Which of 10 crystals of space group Cm has a longitudinal speed of sound of 4.532 km/s, within 0.100 km/s? The longitudinal speed of sound is calculated for one candidate at a time with GFN1-xTB in tblite 0.8.0. The table lists the volume per atom of every candidate, taken from earlier calculations.

```
candidate      volume per atom (Å³)
Al2Ga2InAsP4                 22.614
In7AsP6                      26.805
AlB4AsN4                     12.445
Al6SbAs4P                    22.074
Ga4SbAsP2                    24.304
Al3GaIn2P6                   22.995
AlB5P6                       13.465
Si4Ge5Sn                     23.920
B4SbAsP2                     13.317
Al4Ga3InAs2P6                22.356
```

For crystals of space group Cm, previous calculations show a trend: as the volume per atom rises, the longitudinal speed of sound mostly falls. A larger volume per atom therefore suggests a lower longitudinal speed of sound.

Starting with Al3GaIn2P6, we obtain a longitudinal speed of sound of 5.776 km/s. Too high. The next candidate should have a larger volume per atom, so we take Ga4SbAsP2 (24.304 Å³). Its result is 4.769 km/s. Since the value exceeds the target, In7AsP6 follows, with a larger volume per atom of 26.805 Å³. It yields 4.522 km/s. In7AsP6 meets the target with 4.522 km/s, after three runs.